I am looking for a crystal among 9 films with (010) faces whose ionisation energy is 6.61 eV, within 0.08 eV. Each candidate is calculated in turn with LDA in VASP. Structural relaxation was done beforehand with HSE06.

Earlier calculations already give the band gap for every candidate. These values are collected in the following table.

| candidate | crystal structure | film | band gap (eV) |
|---|---|---|---|
| Ag2SnTe2Se(010) | Cmc2_1 | 13.4 Å | 0.3 |
| SnPb4TeSe4(010) | R3m | 8.7 Å | 0.9 |
| Ga2O3(010) | Pbcn | 5.0 Å | 1.3 |
| SrS3(010) | Aea2 | 16.1 Å | 1.1 |
| SiGeN2O(010) | Cc | 5.6 Å | 2.1 |
| CaO2(010) | C2/c | 5.3 Å | 1.7 |
| CdSiN2(010) | Pna2_1 | 16.7 Å | 1.5 |
| Mg2CdSeS2(010) | Cmc2_1 | 10.7 Å | 2.2 |
| TaGaO4(010) | P2/c | 16.7 Å | 3.2 |

For films with (010) faces, earlier results suggest that a larger band gap mostly goes with a higher ionisation energy, and the choice of candidates follows this.

1. SrS3(010) is calculated first and gives 5.08 eV.
2. The value falls short, so I move to SiGeN2O(010), where the band gap is larger (2.1 eV). It gives 6.63 eV.

With this, the crystal that meets the target of 6.61 eV is found, and the search ends.